## Longitudinal speed of sound among crystals that contain magnesium

The target is a longitudinal speed of sound of 4.734 km/s, within 0.100 km/s, among 12 crystals that contain magnesium. Each candidate is calculated in turn with SevenNet-0, using SevenNet 0.13.0.

For every candidate the mean atomic mass is already available:

| candidate | mean atomic mass (u) |
|---|---|
| NaLiMgC2O6 (R3) | 15.84 |
| MgPbB4C4 (P2/m) | 32.28 |
| MgZn4O5 (Cm) | 36.58 |
| Mg4CuSe5 (I4/mmm) | 55.56 |
| MgSiSnO5 (Amm2) | 31.39 |
| MgGa2Te2Se2 (C2) | 82.41 |
| MgCdW2O8 (P2) | 52.70 |
| Mg2Al3InO8 (Cm) | 26.60 |
| SrLi2MgP2O8 (P-3) | 22.55 |
| Ca2MgSO6 (Fm-3m) | 23.25 |
| Mg5Cd2O7 (C2/m) | 32.74 |
| MgZnGaAgS4 (I-4) | 49.44 |

Among crystals that contain magnesium, a higher mean atomic mass has mostly gone with a lower longitudinal speed of sound in earlier results, and the search uses this to choose.

Starting with SrLi2MgP2O8 gives 6.599 km/s. Too high a value calls for a higher mean atomic mass. The candidate MgZnGaAgS4, with 49.44 u, is calculated next and gives 4.782 km/s. This is the crystal the search was looking for, found after two runs.